### Selecting from films with (110) faces by density of states near the Fermi level

Which of 12 films with (110) faces has a density of states near the Fermi level of 1.159 states/eV per atom, within 0.030 states/eV per atom? The search answers this by calculating one candidate at a time with PBE in Quantum ESPRESSO. The table shows the mean nearest-neighbour distance for each candidate. These values were obtained in earlier calculations.

| candidate | crystal structure | film | mean nearest-neighbour distance (Å) |
|---|---|---|---|
| Cs2K(110) | – | 11 Å, Cs at the surface | 4.5392 |
| MnGaNiAg(110) | P4mm | 4.0 Å | 2.5298 |
| CoNi2Cu3(110) | Pmmm | 6.2 Å | 2.4768 |
| WSi2(110) | I4/mmm | 13.7 Å | 2.5561 |
| Zr2HfTi2N5(110) | I4/mmm | 6.7 Å | 2.1486 |
| Zr2HfN3(110) | I4/mmm | 9.2 Å | 2.2134 |
| Hf5CN4(110) | I4/m | 20.4 Å | 2.2201 |
| Ti2CrN3(110) | I4/mmm | 6.3 Å | 2.0307 |
| Al5Ni3Cu2(110) | P4/mmm | 6.2 Å | 2.4859 |
| Mo5As4(110) | I4/m | 13.7 Å | 2.5355 |
| Zr2HfCN2(110) | I4mm | 6.9 Å | 2.2327 |
| PdPtSi(110) | half-Heusler | 10.1 Å | 2.4460 |

Among films with (110) faces, a larger mean nearest-neighbour distance mostly goes with a higher density of states near the Fermi level. The search uses this to pick candidates. CoNi2Cu3(110) is calculated first. It gives 0.960 states/eV per atom. This result is too low. A crystal with a larger mean nearest-neighbour distance is therefore next. This is WSi2(110), with a mean nearest-neighbour distance of 2.5561 Å. It gives 0.461 states/eV per atom. The result for WSi2(110) departs from the expected trend. The mean nearest-neighbour distance does not account for everything. Further candidates follow. Since the result lies below the target, we turn to a crystal with a larger mean nearest-neighbour distance. This is Cs2K(110), at 4.5392 Å, and it gives 1.151 states/eV per atom. The target of 1.159 states/eV per atom is reached within the tolerance. This crystal is the answer, found after three runs.